Calculations with PBE in VASP 6.6.1 show at which strain along [100] under uniaxial stress the mean nearest-neighbour distance of Fe6Pd5Pt (P4/mmm) comes to 2.6433 Å, within 0.0020 Å. The calculations can be done at -2.4, -1.6, -0.8 and 0 % only.

First, a run at 0 %. It gives 2.6874 Å.
The value so far is too high. It is known that stretching a crystal usually moves its atoms apart. The next run therefore used -1.6 % and gave 2.6646 Å.
Drawing a straight line through the last two results gives about -3.09 %. The run at -2.4 %, the nearest setting, yields 2.6429 Å.
The value falls within the tolerance. The search took three runs in all.